We sought, among 12 films with (010) faces, a crystal with an ionisation energy of 4.60 eV to within 0.08 eV. Candidates were calculated one after another with PBE using VASP. For each candidate, the band gap is already available from earlier calculations and is given in the table below.

| candidate | crystal structure | film | band gap (eV) |
|---|---|---|---|
| CaMgC4(010) | Cm | 7.4 Å | 2.8 |
| YSc2N3(010) | Immm | 4.7 Å | 0.5 |
| Si3GeSn2(010) | Cm | 8.2 Å, H-capped | 0.9 |
| ZnCd3Se2S2(010) | Cm | 4.2 Å | 2.1 |
| Sc4InN5(010) | Immm | 9.1 Å | 0.8 |
| Na2S(010) | Pnma | 6.5 Å | 1.8 |
| AlGa2P2N(010) | – | 7 Å, P at the surface | 1.7 |
| Li3Zn2SbO6(010) | C2/m | 4.6 Å | 2.1 |
| Sc3In2N5(010) | Immm | 6.9 Å | 1.2 |
| Al6As5P(010) | Cm | 6.0 Å | 0.4 |
| CsPbBr3(010) | Pnma | 9.3 Å | 3.3 |
| LiAg3Br4(010) | C2/m | 4.1 Å | 2.7 |

Earlier results for films with (010) faces show that those with a larger band gap mostly have a higher ionisation energy. This trend was used to guide the choice among the candidates.

The search started with ZnCd3Se2S2(010), whose ionisation energy comes out as 5.90 eV.

The value lies above the target. The next candidate, Si3GeSn2(010), has a smaller band gap of 0.9 eV and gives 4.56 eV.

With the tolerance met, this crystal is identified as the one sought.